Search over biaxial strain in the (100) plane for a wanted in-plane stress of NiRu2 (P4/nmm)

Calculations with PBEsol in VASP were used to find the biaxial strain in the (100) plane at which NiRu2 (P4/nmm) has an in-plane stress of -12.9 GPa, within 1.0 GPa. Only -2, -1, +1 and +2 % are available as settings for these runs.

At +1 %, the first run gave 5.7 GPa. Because the result so far was too high and more stretching needs more tensile stress, -1 % was chosen next. It gave -6.1 GPa. A straight line through the last two results gives about -2.2 % for the target. The nearest available setting is -2 %, which gave -12.4 GPa. This agrees with the target of -12.9 GPa within the tolerance. In total, three runs were made.